Searching crystals that contain oxygen for a target elastic constant C12

Among 14 crystals that contain oxygen, one with an elastic constant C12 of 105.9 GPa, within 5.0 GPa, is sought. Candidates are calculated one at a time with CHGNet 0.3.0 in the chgnet package. The following values of volume per atom for the candidates come from earlier calculations.

| candidate | volume per atom (Å³) |
|---|---|
| CoCu3Pd4O8 (R-3m) | 11.372 |
| CaSnO3 (cubic perovskite) | 13.451 |
| CsYWMoO8 (P3m1) | 22.849 |
| Sr2MnSnO6 (P4/mmm) | 12.905 |
| Sr2NbSnO6 (P4/mmm) | 13.803 |
| NaLuCo4O8 (F-43m) | 10.769 |
| Sc2NiSnO6 (P-6m2) | 12.366 |
| SrTiAl2O6 (P4/mmm) | 10.108 |
| Sr2VGaO6 (Fm-3m) | 11.840 |
| LaFe2BiO6 (R3) | 12.695 |
| SiO2 (rutile) | 8.038 |
| SiO2 (P3_121) | 13.822 |
| Ba2NbFeO6 (P4/mmm) | 14.017 |
| La2NiHgO6 (R-3) | 13.222 |

For crystals that contain oxygen, earlier results show that the elastic constant C12 is mostly lower when the volume per atom is larger, so the next candidate is chosen with that in mind. The search starts with CsYWMoO8, which gives 23.7 GPa. The value falls short, so the next candidate has a smaller volume per atom: Ba2NbFeO6 (14.017 Å³), giving 90.4 GPa. The last two results, joined by a straight line, suggest a volume per atom of about 11.965 Å³. Among the remaining crystals, Sr2VGaO6 at 11.840 Å³ is closest. It gives 109.2 GPa. This crystal is the one that was looked for, so the search ends here.